**Looking for the share of N replaced by C that gives Ti3NbN4 (Cmmm) the wanted lattice parameter a**

Task: tune the share of N replaced by C until Ti3NbN4 (Cmmm) has a lattice parameter a of 6.0351 Å, within 0.0020 Å. All runs are PET-OMAD-S in UPET 0.3.1. The available settings are limited to 0, 6.25, 12.5 and 25 %, and the answer must be sought among these.

We started at 0 % and got 6.0291 Å.

First run was at the edge of the available settings, and the value fell short. That leaves only settings on one side to try. Running 12.5 % next: 6.0421 Å.

Going by a linear estimate, about 5.8 %. The nearest setting is 6.25 %, giving 6.0354 Å.

Close enough to 6.0351 Å, so we're done.